## Which value of the biaxial strain in the (0001) plane brings GaIn3O6 (R3) to the wanted mean nearest-neighbour distance

My goal was a mean nearest-neighbour distance of 2.0498 Å for GaIn3O6 (R3), within 0.0010 Å, by adjusting the biaxial strain in the (0001) plane. I did the calculations in VASP at the PBE level. Runs are possible only at -3, -2, -1 and 0 %.

At -2 %, the first result was 2.0585 Å.

The value so far was too high. Since stretching a crystal usually moves its atoms apart, I knew which side to go to, and the next run at -3 % gave 2.0499 Å.

Close enough to the target, so I stopped here.